For WN (WC type), the density of states near the Fermi level depends on share of N replaced by P. Which value gives 0.38 states/eV per atom, within 0.01 states/eV per atom? r2SCAN calculations in VASP decide. The choice of settings is fixed. Calculations can be done at 0, 33.3, 66.7, 83.3 and 100 %, and at no other values.

The search begins at 83.3 %, with a result of 0.43 states/eV per atom. Above target. To learn which way to move, a second run is made at 33.3 %. It gives 0.48 states/eV per atom. This step made things worse. A run on the other side, at 100 %, gives 0.38 states/eV per atom. The result matches 0.38 states/eV per atom within the tolerance. We stop here.